# Finding the pressure at which Y2Sc2AlN5 (R3m) attains a chosen change in volume per atom

Using PBEsol in VASP, I searched for the pressure at which the calculated change in volume per atom of Y2Sc2AlN5 (R3m) equals -2.3 % to within 0.3 %. Calculations can be carried out only at the following settings: 5, 10, 15 and 20 GPa.

I started the search at 20 GPa, which gave -8.2 %. My first run, at an end of the range of settings, fell short of the target. With every remaining setting on one side of it, I continued with 10 GPa and obtained -4.5 %.

A straight line through the last two runs reaches the target at about 4.1 GPa. The nearest available setting is 5 GPa, which gave -2.4 %. With this value inside the tolerance, I stopped the search after three runs in total.